Choice of biaxial strain in the (110) plane for a target density in TaIrGe (half-Heusler)

For TaIrGe (half-Heusler), the density is to be brought to 13.706 g/cm³, within 0.030 g/cm³, by choice of biaxial strain in the (110) plane. Each run is a calculation with rSCAN in GPAW. Only the following settings are available for calculation: -2, -1, 0, +1 and +2 %.

A first calculation at 0 % returns 13.859 g/cm³. The last result is too high, and stretching a crystal usually lowers its density. Accordingly, +1 % is tried next. It yields 13.708 g/cm³. The result lies within the tolerance, and the search stops here, after two runs.